The biaxial strain in the (100) plane at which the volume per atom of SiO2 (Pccn) reaches 13.668 Å³, within 0.020 Å³, is sought. It is determined by calculations with PBEsol in VASP. Runs are limited to the following settings: -0.8, 0, +0.8 and +1.6 %.

The first run, at 0 %, gives 13.799 Å³.

So far the value is too high. It is known that stretching a crystal usually gives it more volume, and the search is therefore moved to -0.8 %, where 13.681 Å³ results. The tolerance is met, and no further runs are needed. In all, two runs were made.